### Change in volume per atom of Ba2TaBiO6 (R-3) as a function of pressure

Problem: at which pressure does the change in volume per atom of Ba2TaBiO6 (R-3) reach −8.630 %, within 0.400 %? Calculations with PBEsol in the unnamed code answer this. The set of settings for which results can be obtained is limited to 5, 10, 15 and 20 GPa.

A first calculation at 5 GPa returns −3.422 %. The first run, made at the end of the available range, gave too high a value. This leaves the settings on one side only. Of these, 10 GPa is next, and it yields −6.317 %. A line through the last two points meets the target at about 14.0 GPa. The run at 15 GPa, the nearest setting, yields −8.843 %. This meets the target −8.630 % within the tolerance. The search ends, having taken three runs.